Finding a given mean nearest-neighbour distance among crystals of space group I4/m

We look for a mean nearest-neighbour distance of 1.97 Å, within 0.01 Å, among 8 crystals of space group I4/m. Each candidate gets its own PET-OMAD-S+D3(BJ) calculation in UPET 0.3.1.

Each candidate's mean atomic mass is already available. The table shows it:

\begin{tabular}{lr}
\hline
candidate & mean atomic mass (u) \\
\hline
YAl4N5 & 27 \\
Ba2CaTeO6 & 54 \\
Mg5TeSe4 & 57 \\
Sr2VIrO6 & 51 \\
Ba2CaWO6 & 59 \\
Ba2CaMoO6 & 51 \\
Sr2HfTiO6 & 50 \\
Sr2MgWO6 & 48 \\
\hline
\end{tabular}

Earlier work on crystals of space group I4/m links mean atomic mass to mean nearest-neighbour distance. A higher mean atomic mass mostly comes with a larger mean nearest-neighbour distance. The choice of candidates follows this.

For the first candidate, Sr2VIrO6, the mean nearest-neighbour distance is 2.02 Å.

This is too high. The next candidate should have a lower mean atomic mass. Sr2MgWO6, at 48 u, gives 2.06 Å.

With Sr2MgWO6, the value went the wrong way. The mean atomic mass alone does not decide the outcome. We go on. Since the result is too high, the next choice is YAl4N5, with a lower mean atomic mass of 27 u. The calculation gives 1.97 Å.

This is within the tolerance. The search is complete.